To find out which thickness of a film with (110) faces gives AlAs (zinc blende) a surface energy of 0.868 J/m², within 0.001 J/m², we carry out a series of r2SCAN calculations in VASP. Calculations are available only at the following settings: 4, 8, 12 and 16.1 Å.

We begin at 12 Å and obtain 0.866 J/m². This is too low, and from one run alone we cannot tell which way to go. A second run at 8 Å gives 0.854 J/m².

That moved away from the target. The next run is therefore on the other side, at 16.1 Å, and gives 0.868 J/m². This is close enough to 0.868 J/m² to end the search, which took three runs in total.